We searched for the biaxial strain in the (001) plane that brings the minimum direct gap of Sc2AsPO8 (I-4m2) to 5.670 eV within 0.010 eV, using mBJ in VASP. The geometries come from an earlier r2SCAN relaxation. The calculations are limited to -1.5, -0.75, 0, +0.75 and +1.5 %.

A first calculation at −1.5 % yields 5.705 eV.

Since the first run was already at an end of the range and came out too high, all remaining settings lie on one side. −0.75 % is next and gives 5.643 eV.

No available setting reaches 5.670 eV within tolerance. It lies between the results for the neighbours −1.5 % and −0.75 %, of which −0.75 % is closer, with 5.643 eV. A straight line between them gives about −1.08 %.